The question is which of 13 crystals that contain thallium has a maximum zone-centre phonon frequency without LO shift of 461.76 cm⁻¹. A tolerance of 10.00 cm⁻¹ is allowed. Each candidate is calculated one at a time with PBE in CP2K. The bulk moduli below are taken from earlier calculations, one per candidate.

| candidate | structure | bulk modulus (GPa) |
|---|---|---|
| KTlBr2 | P-3m1 | 14 |
| CsTlBrCl | P4mm | 10 |
| AlTlSb2 | P-4m2 | 38 |
| Tl2ICl | P4/mmm | 16 |
| Tl3BrCl2 | P-6m2 | 17 |
| GaTlAsP | R3m | 52 |
| KTlCl2 | P-3m1 | 17 |
| Sc3TlN | Pm-3m | 105 |
| TlPbI3 | cubic perovskite | 15 |
| Tl3I2Br | P-6m2 | 14 |
| AlTlSeS | P4/mmm | 52 |
| TlCd3 | R-3m | 31 |
| KTlI2 | P-3m1 | 12 |

We limit the rule to crystals that contain thallium. For these, earlier results show that a higher bulk modulus mostly means a higher maximum zone-centre phonon frequency without LO shift. The next candidate is chosen accordingly.

First candidate: GaTlAsP, with a maximum zone-centre phonon frequency without LO shift of 320.13 cm⁻¹. The result lies below the target. So we move to a higher bulk modulus. Sc3TlN, with 105 GPa, gives 457.20 cm⁻¹. This crystal is the one we were looking for. The search ends.